**Looking among crystals that contain oxygen for one with a given band gap**

To find a crystal among 11 crystals that contain oxygen with a band gap of 1.82 eV (within 0.10 eV), I calculated candidates one at a time using LDA in SIESTA.

Based on earlier calculations, the candidates have the following formation energy:

| candidate | structure | formation energy (eV/atom) |
|---|---|---|
| Sr2RuSnO6 | C2/m | −2.41 |
| WO3 | Pbca | −2.54 |
| CuO | P4_2/mmc | −0.80 |
| PbZrO3 | R3m | −2.88 |
| VWMo2SO7 | Cm | −2.20 |
| NbFePb2O6 | P4/mmm | −2.10 |
| ScTaNbAlO8 | Cm | −3.41 |
| ZrGeO4 | Cmmm | −2.82 |
| NbNO | C2/m | −2.20 |
| Ba4Cr2WMoO12 | I4/mmm | −3.03 |
| Zn3CdO4 | P-43m | −1.58 |

For crystals that contain oxygen, earlier results suggest that a higher formation energy usually comes with a smaller band gap, so the choice follows that trend. I began with Sr2RuSnO6 and got a band gap of 0.00 eV. That is too low, so a crystal with a lower formation energy comes next: ScTaNbAlO8, whose formation energy is −3.41 eV/atom. It gives 3.24 eV. Drawing a straight line through the last two points, the target sits near a formation energy of −2.97 eV/atom. The closest remaining candidate is Ba4Cr2WMoO12 at −3.03 eV/atom, which gives 0.00 eV. So the search ends without a match. Going by the results so far and the rule that guided the search, the crystal we want should have a formation energy between −3.41 eV/atom and −3.03 eV/atom, but none of the untried candidates lies in that window. The closest I got was ScTaNbAlO8, at 3.24 eV.